The aim is to find, among 10 crystals of space group Pm, one with a shear modulus of 94.5 GPa, within 3.0 GPa. Candidates are calculated one at a time with PET-OMAD-S in UPET 0.3.1. For the candidates, earlier calculations provide the formation energy listed here.

```
candidate   formation energy (eV/atom)
Zr2TiNbSi4                       -0.89
In4B2AsP5                        -0.01
KLaAl2As2                        -0.47
Ti2PtMoSi4                       -0.55
ZrTi3Si4                         -0.88
Zr5Hf3C2N6                       -1.74
ZnAl2SnN4                        -0.72
BeCd2HgSe4                       -0.50
In2AsP                           -0.20
Hf3VAlSi3                        -0.64
```

The choice is guided by earlier results for crystals of space group Pm: those with a higher formation energy mostly have a lower shear modulus.

BeCd2HgSe4 is the first candidate. Its shear modulus is 19.1 GPa.

Zr5Hf3C2N6 follows, as its formation energy of -1.74 eV/atom is lower and the last result was too low. The result is 145.8 GPa.

Zr2TiNbSi4 follows, as its formation energy of -0.89 eV/atom is higher and the last result was too high. The result is 93.0 GPa.

With the target of 94.5 GPa met within the tolerance, this crystal is the one that was looked for.